For LiAlO2 (R-3m), the question is which strain along [1-100] under uniaxial stress yields a minimum optical phonon frequency of 221.58 cm⁻¹ within 2.00 cm⁻¹. Calculations with PBE, carried out in VASP, provide the answer. Calculations are available only at the following settings: 0, +0.8, +1.6 and +2.4 %.

Starting at +2.4 %, the result is 204.26 cm⁻¹.

Starting from an end setting, the search obtained a value below the target, so only settings on the opposite side remain under consideration. Of these, +0.8 % is taken next and gives 225.14 cm⁻¹.

Because the target falls between the results at +0.8 % and +2.4 %, the next choice is +1.6 %, lying in between, which returns 215.11 cm⁻¹.

No available setting meets the target of 221.58 cm⁻¹ within the tolerance. The results for the neighbouring settings +0.8 % and +1.6 % bracket it, but both miss. Of the two, +0.8 % comes closest, giving 225.14 cm⁻¹, and linear interpolation places the target at roughly +1.08 %.